We require a crystal, from 11 crystals that contain aluminium, whose mean nearest-neighbour distance is 2.039 Å (tolerance 0.020 Å). Each candidate is calculated in turn with the unnamed plane-wave code at the PBEsol level. Known values of mean atomic mass for the candidates are as follows.

<table>
<tr><th>candidate</th><th>mean atomic mass (u)</th></tr>
<tr><td>Al2InN3 (P-3m1)</td><td>35.13</td></tr>
<tr><td>AlGa7N8 (Cm)</td><td>39.19</td></tr>
<tr><td>Al11InO17 (P6_3/mmc)</td><td>23.57</td></tr>
<tr><td>Sr3Al2O6 (I4/mmm)</td><td>37.53</td></tr>
<tr><td>Al2CuAsTe2 (I-4m2)</td><td>74.61</td></tr>
<tr><td>Sc2Al3GaN6 (C2/m)</td><td>27.05</td></tr>
<tr><td>MnAlNi2 (P4/mmm)</td><td>49.83</td></tr>
<tr><td>AlWSe4 (C2/m)</td><td>87.78</td></tr>
<tr><td>Al6Cu5Ir (Pmmm)</td><td>55.99</td></tr>
<tr><td>LaY3Al4O12 (Im-3m)</td><td>35.28</td></tr>
<tr><td>AlIn5N6 (P31m)</td><td>57.09</td></tr>
</table>

In crystals that contain aluminium, earlier calculations show the mean nearest-neighbour distance tending to be larger when the mean atomic mass is higher. Candidates are chosen with this in mind. First candidate: Al11InO17, giving a mean nearest-neighbour distance of 1.835 Å. This is below the target, so a crystal with a higher mean atomic mass was chosen next: AlGa7N8, whose mean atomic mass is 39.19 u. It gives 1.929 Å. The straight line through the two latest results meets the target at a mean atomic mass of about 57.47 u. Among the remaining crystals AlIn5N6, with 57.09 u, is closest, and its result is 2.042 Å. The result lies within tolerance of the target of 2.039 Å, so the search closes with this crystal.